At which biaxial strain in the (001) plane does the volume per atom of PdRuGe2 (P2_1) reach 15.232 Å³, within 0.020 Å³? This is answered by calculations with PBE in VASP 6.6.1. Only the settings -2.4, -1.2, 0, +1.2 and +2.4 % can be computed.

The first run, at 0 %, gives 15.102 Å³. Result so far: too low. Physical basis for the next step: stretching a crystal usually gives it more volume. Next setting: +2.4 %, giving 15.408 Å³.

From a linear estimate based on the last two runs, the target should be reached at roughly +1.0 %. The nearest available setting is +1.2 %, so the next run is made there. It gives 15.226 Å³. This is within the tolerance, so the search ends.